The band gap should be 1.631 eV, within 0.200 eV. Candidates: 11 crystals that contain tin, calculated in turn with PBE0 in VASP. The crystal structures had been relaxed with PBE before these calculations.

The mean atomic mass is already known for every candidate:

| candidate | structure | mean atomic mass (u) |
|---|---|---|
| SnSiO4 | P-3m1 | 35 |
| SnSiO4 | Cmmm | 35 |
| BaTiSnPbO6 | Imm2 | 61 |
| GeSn2Te3 | P-3m1 | 115 |
| Ba2SnPbO6 | Fm-3m | 70 |
| Ba2ZrSnO6 | Fm-3m | 58 |
| GeSnO4 | Cmmm | 43 |
| Si3SnO8 | P-4 | 28 |
| Hf2SiSnO8 | P-1 | 53 |
| Zr2NiPdSn2 | P-4m2 | 97 |
| HfSnS4 | Pc | 71 |

Among crystals that contain tin, a higher mean atomic mass has mostly gone with a smaller band gap in earlier results. The search uses this to pick candidates.

1. Ba2ZrSnO6 is calculated first and gives 6.148 eV.
2. The result is too high. Moving to a higher mean atomic mass, GeSn2Te3 at 115 u gives 0.929 eV.
3. Linear estimate: target near mean atomic mass 107 u. Zr2NiPdSn2, at 97 u, is closest among those left and gives 0.919 eV.
4. The result for Zr2NiPdSn2 moved away from the target, against the rule of thumb. Mean atomic mass is not all that counts. The search continues. To bring the value up, HfSnS4 is chosen for its lower mean atomic mass (71 u). Result: 1.720 eV.

This crystal meets the target within the tolerance. The search stops here.